## How the volume per atom of Zr (fcc) depends on share of Zr replaced by Ti: status of the search

The aim of this search is the share of Zr replaced by Ti that brings the volume per atom of Zr (fcc) to 16.64 Å³ within 0.30 Å³. All runs use PET-OMAD-S in UPET. I can only run calculations at the following settings: 0, 25, 50, 75 and 100 %.

My first calculation was at 25 %. The result is 20.87 Å³. The value is above the target, and with a single point I cannot tell which way to move. I tried 75 % next and got 18.05 Å³. Fitting a line to the last two runs puts the target at about 100 %, so I went to 100 % as the nearest setting. It gives 16.67 Å³. With that, the target of 16.64 Å³ is met within the tolerance, after three runs in total.